# Screening crystals of space group Fm-3m for a target effective electron mass

Target effective electron mass 0.41 mₑ, tolerance 0.02 mₑ, among 13 crystals of space group Fm-3m. Calculations one candidate at a time, PBE in SIESTA. Candidates and their minimum direct gap from prior calculations:

| candidate | minimum direct gap (eV) |
|---|---|
| LiScAg2Cl6 | 1.84 |
| La2ScAlO6 | 3.18 |
| BaSrHf2O6 | 3.57 |
| Sr2HfSnO6 | 3.52 |
| KYHf2O6 | 2.50 |
| Ba2ScTaO6 | 2.98 |
| K2NbSbO6 | 1.52 |
| CsLiTa2O6 | 1.99 |
| La2ScGaO6 | 3.14 |
| K2GeBr6 | 0.31 |
| Ca2ZrTiO6 | 2.41 |
| Mg2ZrSnO6 | 0.81 |
| Cs2AgSbCl6 | 2.38 |

Earlier results for crystals of space group Fm-3m show that a larger minimum direct gap mostly goes with a larger effective electron mass. This guides the choice of the next candidate.

For Mg2ZrSnO6, calculated first, the result is 0.25 mₑ. A larger minimum direct gap should raise the result. Candidate LiScAg2Cl6 (1.84 eV) gives 0.37 mₑ. A straight line through the last two results puts the target at a minimum direct gap of about 2.18 eV. Nearest among those left: CsLiTa2O6 (1.99 eV), giving 0.40 mₑ. That matches the target within tolerance. The search ends with this crystal.